The task here is to find the biaxial strain in the (0001) plane that brings the in-plane stress of La2Ni7 (R-3m) to -4.8 GPa, with a tolerance of 0.4 GPa. The answer comes from calculations with PET-MAD-S 1.6 using UPET 0.3.1. Calculations are available only at the following settings: -2, -1, +1 and +2 %.

The search begins at -1 %, where the result is -2.3 GPa.

The value so far is too high. Since more stretching needs more tensile stress, the next setting should lie on the side this indicates, so we try -2 %. It gives -4.7 GPa.

That is close enough to -4.8 GPa, and the search stops after two runs.